## Finding a crystal with the wanted shear modulus among crystals that contain cadmium

Using SevenNet-0 in SevenNet 0.13.0, we go through 11 crystals that contain cadmium one at a time, looking for a shear modulus of 15.0 GPa within 1.0 GPa. For reference, these are the volumes per atom of the candidates from earlier calculations.

```
candidate           volume per atom (Å³)
Cd3Pb3Te3SeS2 (Cm)                 28.05
ScCd (CsCl type)                   22.30
MgCd3SiSnO8 (R3m)                  12.73
Cd4TeSeS2 (P1)                     29.47
CdCu2SiO4 (Pmn2_1)                 12.45
CdAl2O4 (Cmcm)                      9.79
Mg6Cd2CN (P4/mmm)                  17.51
Zn6CdHgSe8 (Cm)                    25.25
CdFeCo2 (Heusler)                  13.20
CaMgCdO3 (C2/m)                    14.71
Mn3CdTe4 (P-3m1)                   24.76
```

The choice is guided by earlier results for crystals that contain cadmium, in which those with a larger volume per atom mostly have a lower shear modulus. Starting with Cd4TeSeS2, we get 11.7 GPa. Too low, so we move to a smaller volume per atom and try Cd3Pb3Te3SeS2 (28.05 Å³), which gives 14.5 GPa. So this is the crystal we wanted, and the search ends here.